Calculations with rev-vdW-DF2 in VASP are used to find the pressure at which ReMoS4 (P2_1/m) has a lattice parameter b of 3.10 Å, within 0.01 Å. Runs are restricted to 0, 2, 4 and 8 GPa.

The first run, at 0 GPa, gives 3.16 Å. The value obtained so far is too high. Since pressure usually shortens the lattice parameters, 2 GPa was run next, and 3.15 Å was obtained. The direction of the last step was correct, though not sufficient. At 8 GPa, further along, 3.11 Å is obtained. The tolerance is met, and the search is concluded after three runs.